The task is to find the strain along [1-100] under uniaxial stress that brings the density of Cu3Ag3Sn2 (P-6m2) to 9.72 g/cm³ within 0.01 g/cm³. I use PBEsol in VASP for each run. Only the following settings can be computed: -2.4, -1.2, 0, +1.2 and +2.4 %.

My first calculation is at 0 %, and the result is 9.66 g/cm³.

-2.4 % is the next setting I try, because the value is too low and stretching a crystal usually lowers its density. It yields 9.72 g/cm³.

The result lies within the tolerance, and I end the search.